The aim is to find the pressure at which GaP (zinc blende) has a density of 4.15 g/cm³, within 0.01 g/cm³. Each run is an r2SCAN calculation in GPAW 26.7.0. The search is limited to the settings 0, 0.5, 1 and 2 GPa, since runs are possible there and nowhere else.

The first run, at 0.5 GPa, gives 4.09 g/cm³. So far the result is too low. It is known that pressure raises the density. This points to 2 GPa as the next setting, which gives 4.15 g/cm³. That lies within the tolerance around the target of 4.15 g/cm³. The search stops here.